### Finding the share of Y replaced by Ga that gives YCuO2 (P6_3/mmc) a chosen mean nearest-neighbour distance

At which share of Y replaced by Ga does the mean nearest-neighbour distance of YCuO2 (P6_3/mmc) come to 1.913 Å, within 0.002 Å? We determine this with SevenNet-l3i5 in SevenNet 0.13.0. Calculations are possible at 0, 25, 50, 75 and 100 % and at no intermediate or further settings.

A first calculation at 75 % gives 1.906 Å. Since the result is too low and one run does not fix the direction, a second run follows at 100 %. It gives 1.905 Å. The direction is wrong. At 50 %, on the opposite side, the result is 1.913 Å. The result meets the target within the tolerance, and the search stops after three runs.